We determine the biaxial strain in the (110) plane at which the mean nearest-neighbour distance of Cu3SbSe4 (I-42m) reaches 2.4060 Å to within 0.0010 Å, using r2SCAN calculations in VASP 6.6.1. Runs are available exclusively at -2.25, -1.5, -0.75 and 0 %, and no intermediate settings were examined.

An initial run at 0 % yields 2.4263 Å. The result to date is too high. It is established that stretching a crystal usually moves its atoms apart, so the search continues with -1.5 %, for which a value of 2.4119 Å is obtained. A linear estimate from the two latest runs gives approximately -2.11 %. Running at the nearest available setting, -2.25 %, yields 2.4059 Å. As this matches 2.4060 Å within the tolerance, the procedure is complete after three runs.